The task is to find, among 12 films that contain nitrogen, a crystal whose band gap is 1.016 eV within 0.100 eV. Each candidate is computed in turn with r2SCAN+D3(BJ)-ATM in the unnamed code. Earlier calculations give the following values of mean nearest-neighbour distance for the candidates.

| candidate | crystal structure | film | mean nearest-neighbour distance (Å) |
|---|---|---|---|
| Ti2CN(11-20) | R-3m | 6.0 Å | 2.00 |
| AlGa4InN6(010) | Cm | 14.7 Å | 1.91 |
| TaNO(010) | P2_1/c | 7.6 Å | 1.96 |
| NbN(110) | I4_1md | 17.5 Å | 2.18 |
| SiGeN2O(001) | P2_1 | 4.8 Å | 1.70 |
| ScN(001) | rock salt | 6.8 Å | 2.19 |
| Ba6NO3F2(010) | C2/m | 5.9 Å | 2.58 |
| MoN(10-10) | P6_3/mmc | 4.9 Å | 2.07 |
| Ca2NCl(11-20) | R-3m | 7.2 Å | 2.40 |
| InN(10-10) | wurtzite | 9.2 Å | 2.09 |
| CsCSN(100) | Pnma | 12.3 Å | 1.79 |
| ScInN2(11-20) | P3m1 | 8.9 Å | 2.07 |

To guide the choice, we use a trend from earlier results for films that contain nitrogen: those with a larger mean nearest-neighbour distance mostly have a smaller band gap.

To start, we take Ti2CN(11-20), which gives 0.000 eV.

Too low, then. Next is CsCSN(100), whose mean nearest-neighbour distance of 1.79 Å is smaller, and it yields 4.875 eV.

By a straight line through the two latest results, the target lies near a mean nearest-neighbour distance of 1.96 Å. Trying TaNO(010) (1.96 Å) gives 0.947 eV.

Since this crystal meets the target, the search is complete after three runs.